Question: which of 10 crystals that contain chlorine has a formation energy of -2.309 eV/atom, within 0.090 eV/atom? We calculate the formation energy with PBE in SIESTA, one candidate at a time. Earlier calculations give the volume per atom for each candidate, as follows.

| candidate | structure | volume per atom (Å³) |
|---|---|---|
| Cs2CdPbCl6 | P4/mmm | 33.93 |
| SrCl2 | fluorite | 29.45 |
| Cs2Sr2Br3Cl3 | P-4m2 | 40.30 |
| Na2BrCl | R-3m | 25.41 |
| Na2MnCl4 | Pbam | 23.44 |
| Cs3RbCl4 | Cmmm | 33.95 |
| Al2PCl | Pmn2_1 | 26.17 |
| RbNiCl3 | P6_3/mmc | 24.72 |
| Cu4Br3Cl | Pm-3m | 19.39 |
| Cu3AuCl4 | I4/mmm | 18.90 |

The choice is guided by earlier results for crystals that contain chlorine, in which a larger volume per atom mostly meant a lower formation energy.

Cu3AuCl4 first. Its formation energy is -0.153 eV/atom.

Above target. Next is Cs2CdPbCl6, with a larger volume per atom of 33.93 Å³. Result: -1.699 eV/atom.

Linear estimate from the last two results: a volume per atom of about 39.86 Å³. The closest remaining candidate is Cs2Sr2Br3Cl3 (40.30 Å³). Result: -2.409 eV/atom.

Since that is too low, we pick a crystal with a smaller volume per atom, namely Cs3RbCl4 at 33.95 Å³. It gives -2.250 eV/atom.

So this is the crystal we were looking for.